Target band gap for Cd4As2S (P3m1): search over thickness of a film with (11-20) faces

The thickness of a film with (11-20) faces is sought at which Cd4As2S (P3m1) has a band gap of 1.4 eV, to within 0.1 eV. The band gap is calculated with r2SCAN using the unnamed code. Prior to these calculations, the structures were relaxed with PBEsol. Calculations are available only at the following settings: 4.4, 6.7, 8.9 and 11.1 Å.

The search starts at 11.1 Å, with a result of 0.8 eV.

The first run used the extreme setting at one end of the available range, and its value was already too low. Only settings on one side of it could therefore raise the value, and the next run used 6.7 Å, which gave 1.4 eV.

This meets the target within the tolerance. In total, two runs were needed.